Which of 12 crystals of space group P3m1 has a bulk modulus of 108.7 GPa, within 3.0 GPa? Each candidate is calculated in turn. The calculations use LDA in CP2K. For each candidate, the volume per atom is known from previous calculations. The table collects these values.

| candidate | volume per atom (Å³) |
|---|---|
| Si5C | 16.14 |
| Al3Ga3SbAs5 | 23.19 |
| GaInAs2 | 24.90 |
| AlInAsP | 23.58 |
| YGaN2 | 14.30 |
| Al4TeSe2S | 24.66 |
| NaInI4 | 33.40 |
| Zn5HgS6 | 19.60 |
| Cd2HgS3 | 24.52 |
| CdPbI4 | 36.52 |
| GaInSb2 | 30.79 |
| GeSnSeS | 23.49 |

The candidates are crystals of space group P3m1. For such crystals of space group P3m1, earlier results link a larger volume per atom with a lower bulk modulus in most cases. The choice relies on this link.

First candidate: CdPbI4. The calculation gives 18.3 GPa.

The result is below the target. So a crystal with a smaller volume per atom comes next: Zn5HgS6, at 19.60 Å³. It yields 81.4 GPa.

That is too low. The next candidate has a smaller volume per atom. It is YGaN2, with a volume per atom of 14.30 Å³. It gives 138.0 GPa.

The last two results define a straight line. It reaches the target at a volume per atom of roughly 17.04 Å³. Si5C, at 16.14 Å³, is the nearest remaining crystal. It yields 108.7 GPa.

That is the crystal looked for. No further candidates are needed.